The task is to find a crystal among 9 elemental crystals whose product of resistivity and mean free path is 3.7 ×10⁻¹⁶ Ω m². A deviation of 0.1 ×10⁻¹⁶ Ω m² is allowed. We calculate one candidate after another with rSCAN in VASP.

Earlier calculations give the volume per atom of every candidate. These values are listed below.

\begin{tabular}{lrr}
\hline
candidate & structure & volume per atom (Å³) \\
\hline
Tc & fcc & 14.20 \\
Au & fcc & 17.54 \\
Al & bcc & 16.24 \\
Pd & fcc & 14.90 \\
Pt & fcc & 15.32 \\
Al & hcp & 16.05 \\
Mo & bcc & 15.62 \\
Ir & fcc & 14.30 \\
Al & fcc & 15.93 \\
\hline
\end{tabular}

We know something about elemental crystals from earlier results. Their volume per atom and product of resistivity and mean free path mostly rise together. So a candidate with a larger volume per atom likely has a larger product of resistivity and mean free path.

The first candidate is Au. Its product of resistivity and mean free path comes out as 8.6 ×10⁻¹⁶ Ω m². This is too high. So we pick a crystal with a smaller volume per atom: Ir, with 14.30 Å³. It gives 3.7 ×10⁻¹⁶ Ω m². The target of 3.7 ×10⁻¹⁶ Ω m² is met by Ir, with 3.7 ×10⁻¹⁶ Ω m². In total we made two runs.